This search looks for a density of states near the Fermi level of 0.43 states/eV per atom, within 0.04 states/eV per atom, among 10 crystals of two elements. Each candidate is calculated in turn with GAM in VASP.

Previous calculations provide the mean nearest-neighbour distance for all candidates. The table below collects them.

```
candidate  structure  mean nearest-neighbour distance (Å)
TaPt       CsCl type                                 2.81
TiCu          P4/nmm                                 2.63
PdSi2       fluorite                                 2.47
IrSe2         rutile                                 2.51
RuSe2         rutile                                 2.48
IrO2          rutile                                 1.98
VGa             Cmcm                                 2.54
RuO2          rutile                                 1.97
RuS2          rutile                                 2.34
TiPt       CsCl type                                 2.76
```

Previous results on crystals of two elements indicate that the density of states near the Fermi level is mostly higher where the mean nearest-neighbour distance is larger. The search relies on this trend.

1. The first candidate is VGa. Its density of states near the Fermi level comes out as 0.64 states/eV per atom.
2. The value lies above the target, so we move to a smaller mean nearest-neighbour distance. RuS2 has 2.34 Å and gives 0.45 states/eV per atom.

The search is complete after two runs, as this crystal meets the target within the tolerance.